## Which biaxial strain in the (100) plane gives HfV2H4 (I4_1/a) the wanted in-plane stress

Aim: find the biaxial strain in the (100) plane at which HfV2H4 (I4_1/a) has an in-plane stress of 4.91 GPa, within 0.50 GPa. Calculations with PBE in VASP 6.6.1. Runs can be set up at -2, -1, +1 and +2 %. Intermediate settings are not possible.

At -2 % the first run gives -5.16 GPa. The value is too low. More stretching needs more tensile stress, so the search moves to +1 %, which gives 2.37 GPa. Straight-line estimate: +2.0 %. Next run at the nearest available setting, +2 %. Result 4.62 GPa. That meets the target 4.91 GPa within tolerance. Search stopped after three runs.